## Matching a required band gap within crystals that contain indium

The band gap of 8 crystals that contain indium is calculated one candidate at a time, with revPBE in Quantum ESPRESSO, until one reaches 1.80 eV within 0.09 eV. Known mean atomic mass of the candidates:

\begin{tabular}{lrr}
\hline
candidate & structure & mean atomic mass (u) \\
\hline
AlInO3 & R32 & 38.0 \\
YInO3 & P3m1 & 50.3 \\
LiInSe2 & I-42d & 69.9 \\
In2Tl & P6/mmm & 144.7 \\
InSb & wurtzite & 118.3 \\
InAg3 & Cu3Au type & 109.6 \\
InP & wurtzite & 72.9 \\
LiInS2 & I-42d & 46.5 \\
\hline
\end{tabular}

Among crystals that contain indium, those with a higher mean atomic mass have mostly had a smaller band gap in earlier results, and the search uses this. For LiInS2, the first candidate, the band gap is 2.20 eV. The value lies above the target, so LiInSe2 is chosen for its higher mean atomic mass, 69.9 u. It yields 1.61 eV. The result lies below the target, so YInO3 is tried next, as its mean atomic mass is lower (50.3 u). It gives 1.81 eV. That is close enough to the target, and this crystal is the one looked for.